This search covers 9 crystals of space group I4/mmm that contain oxygen. The goal is a Young's modulus of 223.48 GPa, within 7.00 GPa. Each candidate is calculated in turn with PBEsol in the unnamed plane-wave code. Each candidate has a known mean nearest-neighbour distance from previous calculations. The table shows these values.

```
candidate      mean nearest-neighbour distance (Å)
Ba2CuTeO6                                   2.1311
Ba3Ga2O6                                    2.1472
Ba8Bi4H2O                                   2.9324
Ca4Sb2O                                     2.6549
Ca4P2O                                      2.5038
Ba8As4H2O                                   2.7996
Na2La2Si3O10                                1.8957
Ba4ZrHf2TiO12                               2.2001
Ba8Sb4H2O                                   2.9013
```

For crystals of space group I4/mmm that contain oxygen, earlier data link mean nearest-neighbour distance and Young's modulus in opposite directions. A larger mean nearest-neighbour distance mostly comes with a lower Young's modulus. The search follows this link.

1. The search starts with Ba8As4H2O. The result is 51.64 GPa.
2. The value falls short of the target. The search moves to a smaller mean nearest-neighbour distance. Na2La2Si3O10 has 1.8957 Å and gives 226.37 GPa.

The search ends with Na2La2Si3O10, at 226.37 GPa. It took two runs.